Task: find the biaxial strain in the (001) plane at which Zr2TiPtSi4 (Pm) has a mean nearest-neighbour distance of 2.4791 Å, within 0.0020 Å. The runs use PBEsol in GPAW. Runs are possible only at -3, -2, -1 and 0 %.

The calculation at 0 % comes first. It gives 2.5082 Å.

So far the value is too high. Since stretching a crystal usually moves its atoms apart, we move to -1 %. The result is 2.4934 Å.

A straight line through the last two runs reaches the target at about -2.0 %. The nearest available setting is -2 %. It gives 2.4800 Å.

The value lies within the tolerance, so we stop.

Here are all the runs, in the order in which they were made.

```
strain (%)  mean nearest-neighbour distance (Å)
0                                        2.5082
-1                                       2.4934
-2                                       2.4800
```